### Selecting from crystals of space group P3m1 that contain chlorine by elastic constant C11

The aim is to find, among 11 crystals of space group P3m1 that contain chlorine, a crystal whose elastic constant C11 is 63.25 GPa to within 4.00 GPa. The elastic constant C11 was computed with PET-OMat-S in UPET 0.3.1, one candidate at a time.

The table below gives the formation energy for each candidate, as obtained in earlier calculations.

| candidate | formation energy (eV/atom) |
|---|---|
| Sr2SbCl | -1.5999 |
| Cu2NCl | 0.2035 |
| Co2NCl | -0.0154 |
| Fe2NCl | -0.1833 |
| LiAgCl2 | -1.2800 |
| Cd2PCl | -0.4517 |
| CoNiPCl | -0.1537 |
| MgCdAsCl | -0.6593 |
| Cd2AsCl | -0.4601 |
| Cs3SbAsCl9 | -1.5656 |
| Mg2SbCl | -0.8555 |

Among crystals of space group P3m1 that contain chlorine, a higher formation energy mostly goes with a higher elastic constant C11, according to earlier results. This guides which candidate to try next.

Starting with Fe2NCl, we obtain an elastic constant C11 of 151.21 GPa. This is above the target, so we turned to Cs3SbAsCl9, whose formation energy of -1.5656 eV/atom is lower. Its result is 16.34 GPa. A linear estimate from the last two results places the target near a formation energy of -1.0848 eV/atom. The closest remaining candidate is LiAgCl2, at -1.2800 eV/atom, which gives 27.29 GPa. Fitting a straight line to the last two results gives a formation energy of about -0.3421 eV/atom for the target. The next candidate is Cd2PCl (-0.4517 eV/atom), the nearest one remaining, which gives 63.59 GPa. This crystal therefore meets the requirement, and no further candidates need to be calculated.